The question is which of 9 crystals that contain gallium reaches an elastic constant C12 of 112 GPa, within 4 GPa. Candidates are calculated one after another using SevenNet-0 in SevenNet 0.13.0. The candidates, with mean nearest-neighbour distance as known from earlier calculations:

| candidate | structure | mean nearest-neighbour distance (Å) |
|---|---|---|
| Ga3SbAs2 | P3m1 | 2.5102 |
| LiGaSe2 | I-42d | 2.4809 |
| Ga2CuAgSe4 | I-4 | 2.4786 |
| ScGaO3 | cubic perovskite | 2.2113 |
| Ga4InN5 | R3m | 1.9731 |
| LaLuGa2O6 | P4/mmm | 2.0750 |
| GaCuO2 | R3m | 1.9105 |
| GaInBi2O6 | P-6m2 | 2.1189 |
| Sc2AlGa2N5 | R3m | 2.1445 |

Earlier results for crystals that contain gallium show that those with a larger mean nearest-neighbour distance mostly have a lower elastic constant C12. This guides the choice.

1. Starting with ScGaO3: 63 GPa.
2. To raise the result, the next crystal has a smaller mean nearest-neighbour distance: Ga4InN5, at 1.9731 Å. Its calculation gives 112 GPa.

With 112 GPa for Ga4InN5, the search ends after two runs.